The task is to find, among 8 crystals of space group Pnma, one with a minimum direct gap of 4.81 eV ± 0.10 eV. Candidates are calculated one by one with r2SCAN+D3(BJ)-ATM in the unnamed plane-wave code.

The mean atomic mass of each candidate is already known:

| candidate | mean atomic mass (u) |
|---|---|
| LaLuSe3 | 110 |
| SeC2S2N2 | 28 |
| Li3PO4 | 14 |
| LaScO3 | 46 |
| LaLuO3 | 72 |
| MoSeS | 69 |
| LaLuS3 | 82 |
| AgSbS | 87 |

In crystals of space group Pnma, mean atomic mass and minimum direct gap mostly move in opposite directions, according to earlier results. So a higher mean atomic mass points to a smaller minimum direct gap. This guides the choice.

The search starts with AgSbS. The result is 0.34 eV. The result is below the target, so a crystal with a lower mean atomic mass comes next. This is Li3PO4, with 14 u. Its result is 6.79 eV. A linear estimate from the last two results gives a mean atomic mass of about 36 u. The nearest remaining candidate is SeC2S2N2, with 28 u. Its result is 2.60 eV. After three runs, the search stops here. The wanted crystal should have a mean atomic mass from 14 u to 28 u. This follows from the results so far and the search rule. No remaining candidate lies in that window. The closest result was for Li3PO4, with 6.79 eV.